## Adjusting pressure to reach a target volume per atom in ZrHfSe2O2 (Pmm2)

The question is: what pressure brings the volume per atom of ZrHfSe2O2 (Pmm2) to 19.190 Å³, to within 0.070 Å³? The calculations use PBEsol in CP2K. The available settings are 0, 2, 4, 6 and 8 GPa. Values between them cannot be run.

The first setting tried is 0 GPa, which gives 19.597 Å³. The next run uses 4 GPa and gives 18.881 Å³. This choice follows from two facts: the value so far is too high, and pressure lowers the volume per atom. The linear estimate from the last two runs is about 2.3 GPa. At 2 GPa, the nearest available setting, the result is 19.224 Å³. The result meets the target of 19.190 Å³ within the tolerance. The search stops here.